Which of 11 crystals that contain scandium has an effective hole mass of 0.54 mₑ, within 0.09 mₑ? I calculate the effective hole mass with PBEsol in SIESTA 5.4.2, one candidate at a time. The geometries were fixed in advance by a relaxation with PBE, and these calculations used them as they were. I start from the band gap of each candidate, known from earlier calculations:

| candidate | structure | band gap (eV) |
|---|---|---|
| Sc3InBN5 | R3m | 0.690 |
| ScTaO4 | P2_1/c | 3.590 |
| La2ScAlO6 | P4/mmm | 2.852 |
| ScZnGaO4 | Imma | 2.522 |
| ScGaSnO5 | P2/m | 1.858 |
| Sc3Al3In2N8 | Pm | 1.778 |
| Sc2AlN3 | C2/c | 0.461 |
| LuScTa2O8 | P2 | 3.925 |
| ScAl2BN4 | P3m1 | 2.302 |
| ScGa5N6 | P3m1 | 1.879 |
| LuScAl2O6 | R3 | 4.538 |

Among crystals that contain scandium, a larger band gap mostly goes with a larger effective hole mass, as earlier results show. This tells me which candidate to try.

1. First I calculate Sc3Al3In2N8, which gives 0.66 mₑ.
2. That is too high, so I turn to a crystal with a smaller band gap: Sc3InBN5, whose band gap is 0.690 eV. It gives 0.62 mₑ.

This crystal meets the requirement, so no further candidates need to be checked.